For Zr3Ta4C7 (R3m), the biaxial strain in the (0001) plane that gives a density of 11.699 g/cm³ within 0.030 g/cm³ is determined with PBEsol, using VASP. No settings other than -4.5, -3, -1.5 and 0 % can be used for runs.

A value of 11.005 g/cm³ results from the initial run at 0 %. The value obtained so far is too low. Since stretching a crystal usually lowers its density, -1.5 % was run next, and 11.231 g/cm³ was obtained. A straight line through the last two runs reaches the target at about -4.6 %. The nearest available setting, -4.5 %, gives 11.704 g/cm³. This is within the tolerance, and the search ends after three runs.